The task is to find which of 9 crystals of space group R3m has a density of 5.7 g/cm³, within 0.3 g/cm³. The density is calculated for one candidate at a time with PET-OMat-S in UPET.

The table below gives the mean atomic mass for each candidate.

| candidate | mean atomic mass (u) |
|---|---|
| Y2Sc2AlN5 | 36.47 |
| GdYPt2Pb2 | 175.12 |
| YGaN2 | 46.66 |
| NaBS2 | 24.48 |
| ZrWMoC2 | 79.01 |
| Al4InP5 | 37.76 |
| MgAlGaO4 | 26.43 |
| AlGa4P5 | 46.07 |
| Cu3Ag3Sn2 | 93.96 |

Earlier results for crystals of space group R3m show that those with a higher mean atomic mass mostly have a higher density. This guides the choice of candidates.

The search starts with Al4InP5, which gives 2.9 g/cm³. Too low. Moving to a higher mean atomic mass, the next run is ZrWMoC2 (mean atomic mass 79.01 u), with a result of 10.2 g/cm³. From a straight line through the two most recent results, the target lies at a mean atomic mass of about 53.58 u. The next run is therefore YGaN2 (mean atomic mass 46.66 u), giving 5.1 g/cm³. Search status: closed, no match. Expected mean atomic mass of the wanted crystal: 46.66 u to 79.01 u, as inferred from the completed runs and the search rule. Untried candidates in this interval: none. Closest result: YGaN2, with 5.1 g/cm³.